# Search of crystals of the CdI2 type for a wanted density

To find a crystal among 8 crystals of the CdI2 type with a density of 6.1 g/cm³ (within 0.2 g/cm³), I calculated candidates one at a time using PBE+D3 in GPAW.

Already known for every crystal is the mean atomic mass, given in the table below.

| candidate | mean atomic mass (u) |
|---|---|
| FeI2 | 103 |
| PtS2 | 86 |
| TaS2 | 82 |
| PtSe2 | 118 |
| HfS2 | 81 |
| SnS2 | 61 |
| SnSe2 | 92 |
| VS2 | 38 |

To pick the next candidate, it helps that earlier results for crystals of the CdI2 type show the density mostly rising with the mean atomic mass: a higher mean atomic mass tends to mean a higher density.

First up is PtS2, which gives 8.3 g/cm³. Too high. Moving to a lower mean atomic mass, the next candidate is SnS2 at 61 u, giving 4.4 g/cm³. Drawing a straight line through the last two points, the target sits near a mean atomic mass of 72 u. The closest remaining candidate is HfS2 at 81 u, which gives 6.0 g/cm³. Close enough: this is the crystal that was wanted.